For Hf2TiCrN4 (P2/m), the aim is to find the biaxial strain in the (100) plane at which the mean nearest-neighbour distance comes to 2.180 Å within 0.003 Å. Calculations with PBE, carried out in VASP 6.6.1, settle the matter. Runs are possible at no settings other than -1.5, 0, +1.5 and +3 %, so the question can be answered only to within the spacing of this set.

Starting at 0 %, one obtains 2.171 Å.

It is known that stretching a crystal usually moves its atoms apart. With the current value too low, this fixes the side on which the search must continue, and the run with +1.5 % returned 2.188 Å.

With 0 % and +1.5 % adjacent among the available settings and their results lying on opposite sides of 2.180 Å, no setting remains that could satisfy the tolerance. The nearest result, 2.188 Å, comes from +1.5 %. A linear estimate between the two suggests that the target would be met at about +0.8 %.